The question is which of 12 crystals that contain palladium has a maximum atomic spin moment of 2.767 μB, within 0.100 μB. The maximum atomic spin moment is calculated with PBEsol in GPAW, one candidate at a time.

The mean nearest-neighbour distance of each candidate is known from earlier calculations and is listed in the following table.

```
candidate       structure  mean nearest-neighbour distance (Å)
Mn2PdPt             F-43m                                 2.65
CoNiPdPt             Pmmm                                 2.60
ZnFe2Pd            P4/mmm                                 2.56
MnFePd6             Fm-3m                                 2.72
VNiPd              P4/nmm                                 2.46
MnCo2Pd            P2_1/m                                 2.42
MnNiPdPt             Pmmm                                 2.64
Mn2Fe2Co10NiPd     I4/mmm                                 2.45
FeCoNiPd             Pmmm                                 2.53
FeNi2Pd            P4/mmm                                 2.55
CoPdSiGe             P4mm                                 2.42
MnFe2Pd5Pt2          P4mm                                 2.65
```

For crystals that contain palladium, earlier calculations indicate that the maximum atomic spin moment is mostly larger where the mean nearest-neighbour distance is larger. The search made use of this.

The first candidate is MnCo2Pd, whose maximum atomic spin moment comes out as 1.441 μB.

This is too low, so a crystal with a larger mean nearest-neighbour distance is taken next: FeCoNiPd, with a mean nearest-neighbour distance of 2.53 Å. It gives 2.829 μB.

Its result meets the target of 2.767 μB within the tolerance, which identifies it as the crystal sought.